We search for the biaxial strain in the (0001) plane at which the mean nearest-neighbour distance of Zr3Si3N8 (P-6) reaches 1.8561 Å within 0.0010 Å, using PBE calculations in GPAW. The available settings are limited to -1.6, -0.8, 0, +0.8 and +1.6 %.

The first run, at 0 %, gives 1.8447 Å. We know that stretching a crystal usually moves its atoms apart. As the present value is too low, the search continues with +1.6 % and obtains 1.8565 Å. The search therefore ends after two runs, since the result falls within the tolerance.